Which biaxial strain in the (001) plane gives YSc2N3 (C2/m) a mean nearest-neighbour distance of 2.280 Å? We accept any result within 0.001 Å. To find out, we run r2SCAN calculations in the unnamed code. Only the following settings can be chosen for a run: 0, +0.5, +1 and +1.5 %.

At +0.5 %, the first calculation yields 2.285 Å.

The current value is too high. Here the physics helps, since stretching a crystal usually moves its atoms apart. The next setting is therefore 0 %. It gives 2.280 Å.

This is within the tolerance. So the search stops here.